Worked example: finding the thickness of a film with (10-10) faces at which TiTaAlC (P-3m1) reaches a chosen mean nearest-neighbour distance

The task: find the thickness of a film with (10-10) faces at which TiTaAlC (P-3m1) has a mean nearest-neighbour distance of 2.2723 Å, give or take 0.0010 Å. Each trial is a PBE calculation run in the unnamed plane-wave code. The available settings are limited to 5.3, 8, 10.7 and 13.3 Å.

Our first try is at 5.3 Å, and it comes out at 2.2676 Å. We began at one end of the range and got a value below the target. The search can only continue in one direction now. Trying 10.7 Å gives 2.2865 Å. The results at 5.3 Å and 10.7 Å lie on either side of the target. A run at 8 Å, between them, gives 2.2727 Å. That is close enough to the target of 2.2723 Å, and we can stop.